## Which of the crystals that contain nitrogen has the wanted minimum direct gap

Which of 8 crystals that contain nitrogen has a minimum direct gap of 1.499 eV, within 0.100 eV? The minimum direct gap is calculated for one candidate at a time with r2SCAN+SOC in VASP.

Below, the candidates are listed together with their mean atomic mass, which is known beforehand.

| candidate | mean atomic mass (u) |
|---|---|
| NaCNO (R3m) | 16.3 |
| ScN (rock salt) | 29.5 |
| NaSeCN (R3m) | 32.0 |
| Sc2AlInN4 (P4/mmm) | 36.0 |
| NaCSN (R3m) | 20.3 |
| InB2PN2 (P3m1) | 32.6 |
| Sc2AlGaN4 (P4/mmm) | 30.3 |
| GaB2PN2 (P3m1) | 25.1 |

For crystals that contain nitrogen, earlier results give a useful rule: when the mean atomic mass is higher, the minimum direct gap is mostly smaller. The choice below follows this rule. Starting with Sc2AlInN4, we obtain 1.268 eV. Too low. Following the rule of thumb, we pick InB2PN2, with a lower mean atomic mass of 32.6 u. The result is 0.548 eV. InB2PN2 gives a result further from the target, although the rule of thumb suggested otherwise. Other factors besides the mean atomic mass play a role. The search continues. To raise the result, we choose a lower mean atomic mass. The candidate ScN (29.5 u) gives 1.282 eV. The value is short of the target, so a crystal with a lower mean atomic mass comes next. For GaB2PN2, with 25.1 u, the result is 1.448 eV. The result lies within the tolerance around the target, which makes this crystal the answer to the search.